### Screening crystals that contain aluminium by bulk modulus

The task is to find which of 13 crystals that contain aluminium has a bulk modulus of 109.52 GPa, within 7.00 GPa. The bulk modulus is calculated for one candidate at a time, with PBE in VASP 6.6.1. The table below shows the formation energy for each candidate. These values come from earlier calculations.

| candidate | structure | formation energy (eV/atom) |
|---|---|---|
| Al6CuPt2 | P-3m1 | -0.6546 |
| Y2ScAlO6 | R-3 | -3.3868 |
| AlGa2Sb2As | Imm2 | -0.2171 |
| Al2GaAsN2 | P2_1 | -0.6824 |
| Al3Ga3Sb3As2P | P31m | -0.2679 |
| Al3AsN2 | P3m1 | -0.7108 |
| AlGaB2N4 | Pm | -0.6731 |
| Al2CuAg | Imm2 | -0.0641 |
| Sc3AlO6 | R3 | -3.3590 |
| Sc2AlBiO6 | R-3 | -2.6761 |
| AlGaB2N4 | P3m1 | -0.6710 |
| ScAl3In2N6 | P3m1 | -0.8384 |
| AlGa3SbP3 | Amm2 | -0.3148 |

Earlier results cover crystals that contain aluminium. In them, a lower bulk modulus usually accompanies a higher formation energy. That trend guides which candidate comes next.

Al2GaAsN2 is calculated first. Its bulk modulus is 129.17 GPa. This lies above the target. The search moves to a higher formation energy. The candidate is Al3Ga3Sb3As2P (-0.2679 eV/atom), and it gives 56.66 GPa. A straight line through the last two results puts the target at a formation energy of about -0.5701 eV/atom. Of the remaining candidates, Al6CuPt2 comes nearest, at -0.6546 eV/atom. It gives 112.98 GPa. This is the crystal sought. The search is complete.